Exercise: choosing among crystals that contain silver by bulk modulus

Find, among 11 crystals that contain silver, one with a bulk modulus of 135 GPa within 5 GPa. Each candidate is calculated in turn with r2SCAN in the unnamed code.

Below, formation energy for each candidate, taken from earlier calculations.

\begin{tabular}{lrr}
\hline
candidate & structure & formation energy (eV/atom) \\
\hline
Al6Ag & R-3 & 0.03 \\
CuAgIrRu & P4mm & 0.16 \\
GaInAg2S4 & I-4 & -0.62 \\
CuAgPt & half-Heusler & 0.22 \\
AlCuAg & P3m1 & 0.00 \\
TlAgSe & Pnma & -0.31 \\
Cu5Ag3 & I4/mmm & 0.13 \\
InCuAg & half-Heusler & 0.09 \\
BaSrAgSbO6 & I-4 & -1.90 \\
NiAgIr2 & P4/mmm & 0.45 \\
AgGaS2 & P3m1 & -0.51 \\
\hline
\end{tabular}

For crystals that contain silver, earlier results show that those with a higher formation energy mostly have a higher bulk modulus, so the choice follows formation energy.

We start with TlAgSe: 45 GPa.

The result is below the target, so we move to a higher formation energy and take NiAgIr2, at 0.45 eV/atom. Result: 247 GPa.

Linear estimate from the last two results: a formation energy of about 0.03 eV/atom. The closest remaining candidate is Al6Ag, at 0.03 eV/atom. It gives 94 GPa.

The last two results, on a straight line, meet the target at a formation energy of about 0.14 eV/atom. Nearest among those left: Cu5Ag3, 0.13 eV/atom, giving 134 GPa.

This crystal meets the tolerance and ends the search.